## Exercise: choosing among crystals that contain aluminium by maximum zone-centre phonon frequency without LO shift

Among 11 crystals that contain aluminium, we seek a maximum zone-centre phonon frequency without LO shift of 330.12 cm⁻¹, within 20.00 cm⁻¹. Each trial is one PET-OMat-S calculation in UPET.

From earlier calculations, the candidates have the following values of mean nearest-neighbour distance.

```
candidate     structure  mean nearest-neighbour distance (Å)
AlRe2B2            Cmmm                                 2.13
TiAlCoIr           P4mm                                 2.57
AlPt3        Cu3Au type                                 2.77
Al4AuPt            Cccm                                 2.65
Al6Co2NiIr3       P-3m1                                 2.55
ScAlGa2N4         P-4m2                                 1.97
Al3C2F            P-4m2                                 2.13
Al3Co              R-3m                                 2.54
Al2In5N7             C2                                 2.03
MgAlB2C2           Pmm2                                 1.86
CrAlInCu           P4mm                                 2.66
```

Earlier results for crystals that contain aluminium show that a larger mean nearest-neighbour distance mostly goes with a lower maximum zone-centre phonon frequency without LO shift. This guides the choice.

Candidate 1 is AlPt3, which gives 205.15 cm⁻¹.

This is too low, so a crystal with a smaller mean nearest-neighbour distance comes next: CrAlInCu, with a mean nearest-neighbour distance of 2.66 Å. It gives 288.14 cm⁻¹.

A straight line through the last two results puts the target at a mean nearest-neighbour distance of about 2.60 Å. Of the crystals left, TiAlCoIr comes nearest (2.57 Å), and it gives 385.18 cm⁻¹.

The last two results, on a straight line, meet the target at a mean nearest-neighbour distance of about 2.62 Å. Nearest among those left: Al4AuPt, 2.65 Å, giving 341.53 cm⁻¹.

This is the crystal sought, found after four runs.